Which of these 12 crystals that contain rubidium reaches a band gap of 7.883 eV? A miss of up to 0.300 eV is allowed. We compute the band gap of one candidate after another, using r2SCAN in GPAW. Structural relaxation was done first, with PBEsol, not with the method used for the values here.

We start from the mean atomic mass, which is known for all candidates:

```
candidate	structure	mean atomic mass (u)
RbK3Na4Se4	P-43m	50.88
CsRbNaScF6	F-43m	40.03
Rb2KVF6	Fm-3m	37.50
Rb2NaScF6	Fm-3m	35.29
RbBr	rock salt	82.69
RbNaTe	half-Heusler	78.69
RbAgO	P4/nmm	69.78
RbLiO	Pnma	36.14
CsRbInAgBr6	F-43m	92.05
RbW	CsCl type	134.65
CsRbMnF6	F-43m	43.03
Rb2PdC2	P-3m1	60.28
```

Earlier results for crystals that contain rubidium show a pattern. Those with a higher mean atomic mass mostly have a smaller band gap. This guides our choice. RbNaTe comes first. Its band gap is 2.446 eV. A lower mean atomic mass should bring the value up. So we try Rb2NaScF6, at 35.29 u. The result is 7.906 eV. That matches 7.883 eV. The search ends after two runs.